### Selection from crystals that contain indium on the basis of minimum direct gap

Which of 11 crystals that contain indium has a minimum direct gap of 0.782 eV, within 0.100 eV, was determined by calculating the minimum direct gap of the candidates one by one with HSE06 in the unnamed code. The atomic positions and cell parameters had been optimized with PBEsol before these calculations were performed. The candidates are listed below together with their known mean atomic mass.

| candidate | structure | mean atomic mass (u) |
|---|---|---|
| AlInCu2O4 | C2/m | 41.61 |
| Al2In3SbAs4 | Cm | 81.99 |
| NaInRe2O8 | I-4 | 53.19 |
| BaHfIn2O6 | P4/mmm | 64.15 |
| MgAlInO4 | R3m | 32.87 |
| Ga3InN4 | P3m1 | 47.50 |
| AlInBAs3 | Imm2 | 62.90 |
| InTlTe2 | I4/mcm | 143.60 |
| In2CuAgS4 | I-4 | 66.16 |
| GaInSbAs | R3m | 95.31 |
| AlInSbAs | P3m1 | 84.62 |

Earlier results for crystals that contain indium show that those with a higher mean atomic mass mostly have a smaller minimum direct gap. This trend was used to guide the choice of candidates. For Ga3InN4, the first candidate, the minimum direct gap was calculated as 1.863 eV. The result lay above the target. Accordingly, a candidate with a higher mean atomic mass was selected, namely Al2In3SbAs4 (81.99 u), which gave 1.078 eV. Fitting a straight line to the last two results pointed to a mean atomic mass of about 95.00 u. Next was GaInSbAs, with 95.31 u, the nearest available. Result: 0.506 eV. A straight line through the last two results put the target at a mean atomic mass of about 88.88 u. Of the candidates left, AlInSbAs came nearest, at 84.62 u, and gave 0.638 eV. The search was ended without a match after four runs. From the results obtained and the rule used to guide the search, the wanted crystal would be expected to have a mean atomic mass between 81.99 u and 84.62 u, but none of the untried candidates falls within this interval. The closest value was found for AlInSbAs, at 0.638 eV.